**Screening crystals that contain gallium for a given elastic constant C33**

An elastic constant C33 of 51.31 GPa, within 9.00 GPa, is sought among 11 crystals that contain gallium. Candidates are calculated one after another with PBE in VASP 6.6.1.

Earlier calculations give the mean nearest-neighbour distance of each candidate. The table below lists them.

| candidate | structure | mean nearest-neighbour distance (Å) |
|---|---|---|
| Al2Ga3InP3N3 | P31m | 2.10 |
| GaTlTe2 | I4/mcm | 2.88 |
| Ga3SbAs2 | I-4m2 | 2.54 |
| GaInSb2 | P3m1 | 2.74 |
| Ga3AsP2 | P3m1 | 2.40 |
| Ga5InAs3P3 | P3m1 | 2.43 |
| GaIr2Sb | P-6m2 | 2.63 |
| Ga3InN4 | P3m1 | 1.98 |
| Ti2GaCuO6 | R3 | 1.92 |
| SrGa2P2 | P6_3/mmc | 2.59 |
| Lu2AlGaO6 | R3 | 1.98 |

Earlier results for crystals that contain gallium suggest a rule. A larger mean nearest-neighbour distance mostly comes with a lower elastic constant C33. Candidates were chosen with this in mind.

The first candidate is SrGa2P2. Its elastic constant C33 is 117.08 GPa.

The result is too high. The next crystal, GaTlTe2, has a larger mean nearest-neighbour distance of 2.88 Å. It yields 57.52 GPa.

This crystal is therefore the one sought.